Finding a crystal with the wanted maximum atomic spin moment among films with (111) faces

Which of these 10 films with (111) faces has a maximum atomic spin moment of 2.131 μB, within 0.090 μB? I calculated the maximum atomic spin moment with PBEsol in the unnamed plane-wave code, one candidate at a time. For each candidate, the mean nearest-neighbour distance from earlier calculations is as follows.

| candidate | crystal structure | film | mean nearest-neighbour distance (Å) |
|---|---|---|---|
| MnBe3(111) | Cu3Au type | 11.2 Å | 2.21 |
| TiCo3(111) | Cu3Au type | 6.1 Å | 2.47 |
| LaGdPt6(111) | – | 9 Å, La at the surface | 2.83 |
| Zn2Co3Pt15(111) | – | 11 Å, Zn at the surface | 2.67 |
| Ti2Co3Rh3(111) | – | 8 Å, Rh at the surface | 2.48 |
| Fe6NiPt(111) | – | 8 Å, Ni at the surface | 2.51 |
| Fe6PdPt(111) | – | 8 Å, Pd at the surface | 2.55 |
| CoPt3(111) | Cu3Au type | 4.4 Å | 2.60 |
| TmMg3(111) | Cu3Au type | 5.4 Å | 3.21 |
| Ni(111) | fcc | 10.0 Å | 2.43 |

Among films with (111) faces, a larger mean nearest-neighbour distance has mostly gone with a larger maximum atomic spin moment in earlier results, so I let that guide which candidate to try.

The search starts at Ni(111), whose maximum atomic spin moment is 0.683 μB.

Too low. I moved to CoPt3(111), whose mean nearest-neighbour distance is larger at 2.60 Å, and got 2.118 μB.

This is the crystal I was looking for, so the search ends here.